**Selecting from films with (100) faces by minimum direct gap**

The aim is to find, among 10 films with (100) faces, a crystal whose minimum direct gap is 1.07 eV to within 0.08 eV. Candidates are calculated one after another using r2SCAN in the unnamed code.

The table below lists the mean nearest-neighbour distance of each candidate, taken from previous calculations.

| candidate | crystal structure | film | mean nearest-neighbour distance (Å) |
|---|---|---|---|
| Ga2InAs3(100) | I-4m2 | 8.3 Å | 2.474 |
| Sc3GaN4(100) | I4/mmm | 11.2 Å | 2.157 |
| CoP2(100) | P2_1/c | 10.1 Å | 2.170 |
| WO3(100) | P4/ncc | 10.5 Å | 1.776 |
| Ga3As2P(100) | I-4m2 | 6.0 Å | 2.395 |
| MgZn2Hg2Te5(100) | I-4m2 | 4.5 Å | 2.652 |
| ZnP2(100) | Pna2_1 | 18.4 Å | 2.230 |
| KAg2AsO4(100) | I-42m | 5.9 Å | 1.950 |
| ZrO2(100) | P4_2/nmc | 5.4 Å | 2.063 |
| CO2(100) | P4_12_12 | 10.2 Å | 1.315 |

Among films with (100) faces, a larger mean nearest-neighbour distance has in earlier results mostly gone together with a smaller minimum direct gap. The search makes use of this tendency. The first candidate is ZnP2(100), with a minimum direct gap of 1.83 eV. Being too high, the last result points to a larger mean nearest-neighbour distance. Ga3As2P(100), with 2.395 Å, is calculated next and gives 1.06 eV. This crystal therefore meets the requirement, and the search concludes after two runs.